Using VASP 6.6.1 at the PBEsol level, we search for the biaxial strain in the (010) plane at which the effective hole mass of AlGa4InN6 (Cm) equals 0.449 mₑ within 0.008 mₑ. Runs could be performed exclusively at -2, -1, 0, +1 and +2 %, and no intermediate settings were considered.

A first calculation is made at 0 %, giving 0.486 mₑ. Because the value is too high and one run alone does not reveal which way to proceed, a second calculation at +1 % is carried out. It returns 0.448 mₑ. The result agrees with the target of 0.449 mₑ within the tolerance, which concludes the search. An interpolation between the calculated points places exactly 0.449 mₑ at about +0.97 %.